The volume per atom of crystals of space group Pm: looking for a match

Among 13 crystals of space group Pm, the search is for a crystal with a volume per atom of 18.688 Å³, allowing 0.700 Å³. Each candidate's volume per atom is computed in turn with LDA in CP2K 2026.2. Each candidate's mean atomic mass is known from the outset and appears in the table below.

<table>
<tr><th>candidate</th><th>mean atomic mass (u)</th></tr>
<tr><td>GaIn3N4</td><td>58.78</td></tr>
<tr><td>Co2Ni2Si3Ge</td><td>49.02</td></tr>
<tr><td>Al2GaInN4</td><td>36.82</td></tr>
<tr><td>AlGa2InAs2P2</td><td>61.63</td></tr>
<tr><td>In3SbTe3Se3</td><td>108.59</td></tr>
<tr><td>InBAsP</td><td>57.88</td></tr>
<tr><td>Si4Ge11Sn</td><td>64.37</td></tr>
<tr><td>InCuAgSn</td><td>101.24</td></tr>
<tr><td>Bi2Sb2Te3Se3</td><td>128.12</td></tr>
<tr><td>Co2Sb2PS</td><td>70.74</td></tr>
<tr><td>MgZnO2</td><td>30.42</td></tr>
<tr><td>BiSbTe2S</td><td>123.60</td></tr>
<tr><td>TiCdH2O4</td><td>28.29</td></tr>
</table>

For crystals of space group Pm, earlier work suggests a general tendency: where the mean atomic mass is higher, the volume per atom is mostly larger as well. The search makes use of this.

For AlGa2InAs2P2, the first crystal examined, the result is 22.190 Å³.

With the value above the target, Co2Ni2Si3Ge is chosen for its lower mean atomic mass of 49.02 u. Its result is 11.584 Å³.

The target should lie near a mean atomic mass of 57.47 u, by a straight line through the last two results. InBAsP has 57.88 u, the nearest value left. The calculation gives 18.386 Å³.

That matches the target of 18.688 Å³, so this crystal is the one being looked for.